### Finding the biaxial strain in the (0001) plane that gives Si2C3 (R3m) a wanted minimum direct gap

Question: what biaxial strain in the (0001) plane gives Si2C3 (R3m) a minimum direct gap of 1.50 eV, within 0.01 eV? Runs at several settings with PBEsol in VASP answer it. The calculations are limited to 0, +0.5, +1 and +1.5 %, and no other settings are possible.

Run 1 is at 0 %. It gives 1.69 eV. Next run: +0.5 %, which gives 1.59 eV. It was chosen because the first run used a setting at one end of the range and gave too high a value, so all remaining candidates lie on one side.

A linear estimate through the two latest runs points to about +0.95 %. Taking the nearest setting, +1 %, we obtain 1.49 eV. This is within the tolerance, so the search stops here.

The table below lists all runs described above, in the order in which they were made.

```
strain (%)  minimum direct gap (eV)
0                              1.69
0.5                            1.59
1                              1.49
```